### Selection of a crystal by density from crystals of two elements

The aim was to find which of 12 crystals of two elements had a density of 10.5 g/cm³, within 0.3 g/cm³. The density was calculated with rev-vdW-DF2 in CP2K, one candidate at a time. The mean atomic mass was already known for every candidate, as listed below.

<table>
<tr><th>candidate</th><th>mean atomic mass (u)</th></tr>
<tr><td>AgW (CsCl type)</td><td>145.9</td></tr>
<tr><td>Nb3Al (Pm-3n)</td><td>76.4</td></tr>
<tr><td>InSn (CsCl type)</td><td>116.8</td></tr>
<tr><td>NbS2 (CdI2 type)</td><td>52.3</td></tr>
<tr><td>Ge3C (P3m1)</td><td>57.5</td></tr>
<tr><td>ZrPd3 (Cu3Au type)</td><td>102.6</td></tr>
<tr><td>NbMo2 (I4/mmm)</td><td>94.9</td></tr>
<tr><td>NiGe (Pnma)</td><td>65.7</td></tr>
<tr><td>GaPd2 (P-62m)</td><td>94.2</td></tr>
<tr><td>Sb2O5 (Cmcm)</td><td>46.2</td></tr>
<tr><td>TaMo (R-3m)</td><td>138.4</td></tr>
<tr><td>LuN (rock salt)</td><td>94.5</td></tr>
</table>

Earlier results for crystals of two elements had shown that those with a higher mean atomic mass mostly had a higher density. This guided the choice of candidates. The first candidate, NbMo2, gave a density of 9.6 g/cm³. A result that low called for a higher mean atomic mass. The next candidate, ZrPd3, with a mean atomic mass of 102.6 u, gave 10.6 g/cm³. The result matched the target of 10.5 g/cm³ within the tolerance, so this crystal was the one sought.